The aim is to find, among 11 crystals that contain molybdenum, one with a mean nearest-neighbour distance of 1.993 Å, within 0.030 Å. Candidates are calculated one by one with PET-OMat-S in UPET. The table lists the known mean atomic mass for each candidate.

| candidate | mean atomic mass (u) |
|---|---|
| Ta2GaMo (Heusler) | 132 |
| CaZrMoO6 (P312) | 36 |
| W4MoN5 (P-6m2) | 90 |
| HfMo (CsCl type) | 137 |
| MoPbO4 (Cmmm) | 61 |
| TiTaAl9Mo (Fmm2) | 47 |
| K3MoCl6 (Fm-3m) | 43 |
| WMoGe (P3m1) | 117 |
| WMo7N8 (P3m1) | 60 |
| MoN (rock salt) | 55 |
| YNbMo4 (F-43m) | 94 |

Earlier results for crystals that contain molybdenum show that those with a higher mean atomic mass mostly have a larger mean nearest-neighbour distance. This guides the choice of candidate. For MoN, the first candidate, the mean nearest-neighbour distance comes out as 2.170 Å. Since the value is too high, CaZrMoO6 is tried next for its lower mean atomic mass of 36 u. It gives 2.008 Å. A match. Search finished after two runs.